The task was to find, among 13 sheets that contain sulfur, one whose electron affinity was 5.64 eV within 0.10 eV. Candidates were calculated one at a time with PBEsol in VASP. The band gap of each candidate was known from earlier calculations:

```
candidate     band gap (eV)
ZrHf2PtS8              0.83
Ba3SO6                 3.12
AlGaP2S6               1.46
HfSn3Se4S4             0.34
Hf4SeS7                0.93
Pt3Te2Se2S2            0.78
Hf3SnSe2S6             0.00
Zr2TiS6                0.54
SrBiS2F                0.78
ZrHf4SnS12             0.70
W2MoTe2Se2S2           1.52
Pb4SO3                 1.48
Sn4S3O                 1.45
```

The choice was guided by earlier results for sheets that contain sulfur: a larger band gap mostly went with a smaller electron affinity.

1. First, AlGaP2S6 was calculated and gave 3.69 eV.
2. To bring the value up, we picked HfSn3Se4S4, with a smaller band gap of 0.34 eV, and obtained 5.84 eV.
3. A linear estimate from the last two results gave a band gap of about 0.44 eV. The closest remaining candidate was Zr2TiS6 (0.54 eV), which gave 5.59 eV.

It met the target of 5.64 eV, so no further crystals were examined.